### Finding the biaxial strain in the (0001) plane that gives Al2GaInO6 (R3) a chosen band gap

We seek the biaxial strain in the (0001) plane at which Al2GaInO6 (R3) has a band gap of 3.01 eV, to within 0.03 eV, and we use LDA in CP2K 2026.2 to find it. All structures enter these calculations after a prior relaxation with PBE. We can run the calculation only at -1.6, -0.8, 0, +0.8 and +1.6 %.

At 0 %, the starting point, the calculation yields 2.78 eV. The value falls short of the target, and one point alone gives no direction. We therefore run at −0.8 % and find 2.90 eV. A straight line through the two latest runs meets the target near −1.53 %. The closest setting on offer is −1.6 %. It returns 3.01 eV. Here the result reaches the target of 3.01 eV within the tolerance, and the search ends.